Let's search 11 crystals of space group I-4m2 that contain phosphorus for one whose formation energy comes to −0.833 eV/atom, within 0.030 eV/atom, calculating one candidate at a time with PBE in SIESTA 5.4.2.

The table below lists the volume per atom of each candidate, known from earlier calculations.

```
candidate    volume per atom (Å³)
AlSb2AsP2                    27.3
Al3Ga2In2P7                  22.7
Ga5AsP4                      21.8
Al6GaP7                      21.1
In5As2P3                     28.1
Ga3As2P                      23.2
AlIn2AsP2                    25.6
In5AsP4                      27.5
In5Sb2P3                     30.7
Y2AsPO8                      13.0
CaFeCoP2                     14.4
```

Going by earlier results for crystals of space group I-4m2 that contain phosphorus, those whose volume per atom is larger mostly have a formation energy that is higher. That steers the next pick.

We start with Ga3As2P, whose formation energy comes out as −0.370 eV/atom.

The value is too high. A crystal with a smaller volume per atom is taken next, Al6GaP7 (21.1 Å³), and gives −0.615 eV/atom.

The result exceeds the target, and the search turns to a smaller volume per atom. The choice is CaFeCoP2, at 14.4 Å³, which yields −0.851 eV/atom.

So this is the crystal we were looking for.